At what biaxial strain in the (001) plane does the volume per atom of Mo4TeSe7 (Pm) reach 21.310 Å³, within 0.070 Å³? Calculations with PBE+D3(BJ) in VASP were used to find out. Calculations are available only at the following settings: 0, +1.5, +3 and +4.5 %.

Starting from 0 %, the first result is 20.308 Å³. The value so far is too low. Since stretching a crystal usually gives it more volume, the next setting to try is +1.5 %, which gives 20.790 Å³. From the last two runs, a linear estimate places the target at about +3.1 %. At +3 %, the closest available setting, the result is 21.278 Å³. The search is finished: the result lies within the tolerance, reached in three runs.